**VCrS4 (P-6m2): adjusting biaxial strain in the (0001) plane to reach a given mean nearest-neighbour distance**

This entry determines, by PBE+D3(BJ) calculations in VASP, the biaxial strain in the (0001) plane at which VCrS4 (P-6m2) attains a mean nearest-neighbour distance of 2.3171 Å within 0.0010 Å. Only the settings -1.5, -0.75, 0, +0.75 and +1.5 % are open to calculation.

A first calculation at 0 % yields 2.3051 Å. With the value too low at this point, I use the fact that stretching a crystal usually moves its atoms apart. Accordingly I run +0.75 % next, which gives 2.3115 Å. On a straight line through the last two runs the target lies at about +1.41 %, so I go to +1.5 %, the nearest setting on offer. It gives 2.3178 Å. This meets the target of 2.3171 Å within the tolerance, so no further run is needed.